The target is a mean nearest-neighbour distance of 3.840 Å for CsI (rock salt), within 0.001 Å. I varied the biaxial strain in the (111) plane and calculated each setting with PBEsol in Quantum ESPRESSO. At the moment the only settings I can compute are 0, +1, +2 and +3 %.

The first run, at 0 %, gives 3.816 Å.

The current value is too low. The relevant fact here is that stretching a crystal usually moves its atoms apart. Following it, the next setting is +1 %. That run gives 3.824 Å.

The linear estimate from the last two runs is about +3.0 %. I used +3 %, the closest setting, and got 3.840 Å.

This one is within the tolerance. The search is finished.